At which biaxial strain in the (110) plane does the maximum zone-centre phonon frequency without LO shift of SiGe2 (I-4m2) reach 435 cm⁻¹, within 2 cm⁻¹? Calculations with Tersoff in LAMMPS should answer this. The choice is limited to -2, -1, 0, +1 and +2 %. Settings in between can't be run.

We start at 0 % and get 441 cm⁻¹. The value is above the target. To see which way the setting acts, we try +2 % and get 426 cm⁻¹. Going by a straight line through the last two results, the target should be near +0.8 %. At +1 %, the nearest setting, we get 431 cm⁻¹. Between 0 % and +1 % there are no other settings, and the target of 435 cm⁻¹ lies between their results. Neither result is within the tolerance, so no setting fits. The best we have is +1 %, giving 431 cm⁻¹. A linear estimate places the target near +0.6 %.